**Search over pressure for the density of Ba2NbBiO6 (P4/mmm)**

The question was at which pressure the density of Ba2NbBiO6 (P4/mmm) reached 7.44 g/cm³, within 0.04 g/cm³. It was answered with PW91 calculations in SIESTA. Runs were available for 0, 4, 8, 12 and 16 GPa, and only for these.

The first run, at 0 GPa, gave 6.80 g/cm³.

The result up to this point was too low, and pressure raises the density. The search accordingly moved to 8 GPa, where the value was 7.24 g/cm³.

The straight line through the last two points crossed the target at about 11.6 GPa. At 12 GPa, the nearest setting, the result was 7.43 g/cm³.

With this the target of 7.44 g/cm³ was met within the tolerance, and the search stopped.

The table below lists each run described above, in chronological order.

| pressure (GPa) | density (g/cm³) |
|---|---|
| 0 | 6.80 |
| 8 | 7.24 |
| 12 | 7.43 |